Among 9 crystals of space group P-4m2, one with a mean nearest-neighbour distance of 2.025 Å within 0.030 Å is sought. r2SCAN+rVV10 calculations in VASP 6.6.1, one candidate at a time. Mean atomic mass, already known, for each candidate:

| candidate | mean atomic mass (u) |
|---|---|
| GeSiC2 | 31.18 |
| SiPbC2 | 64.83 |
| HgPbSe2 | 141.43 |
| ScAlN2 | 24.99 |
| HgPbTe2 | 165.75 |
| ZnFeSe2 | 69.79 |
| Cd2TeS | 96.12 |
| HgPbS2 | 117.98 |
| AlGaBi2 | 128.67 |

Among crystals of space group P-4m2, those with a higher mean atomic mass have mostly had a larger mean nearest-neighbour distance in earlier results, which guides the search.

1. Candidate 1 is HgPbS2, with a mean nearest-neighbour distance of 2.642 Å.
2. Above the target, so a lower mean atomic mass is tried next. GeSiC2, at 31.18 u, gives 1.912 Å.
3. Since the result falls short, the next pick has a higher mean atomic mass: ZnFeSe2 at 69.79 u, yielding 2.492 Å.
4. The value is above the target, so the next candidate has a lower mean atomic mass. This is SiPbC2 (64.83 u), which gives 2.013 Å.

Close enough to 2.025 Å, so this is the crystal sought.